Locating the wanted mean nearest-neighbour distance among crystals of space group P-6m2

Which of 9 crystals of space group P-6m2 has a mean nearest-neighbour distance of 2.6060 Å, within 0.0200 Å? Candidates are calculated one at a time with OFR2 in VASP 6.6.1. The mean atomic mass is available for all candidates beforehand:

| candidate | mean atomic mass (u) |
|---|---|
| CuRu5 | 95 |
| Al2SbAs | 63 |
| ZnCdO2 | 52 |
| Zr5C2N3 | 52 |
| Al2AsP | 40 |
| AlRu5 | 89 |
| Ti5C2N3 | 31 |
| Nb5C2N3 | 53 |
| NiRu5 | 94 |

Among crystals of space group P-6m2, earlier results show that a higher mean atomic mass mostly goes with a larger mean nearest-neighbour distance. This guides the choice of candidates.

Run 1: ZnCdO2, giving 2.1296 Å. To raise the result, CuRu5 is tried, with a higher mean atomic mass of 95 u. It gives 2.6050 Å. With this crystal the target 2.6060 Å is met, and the search ends after two runs.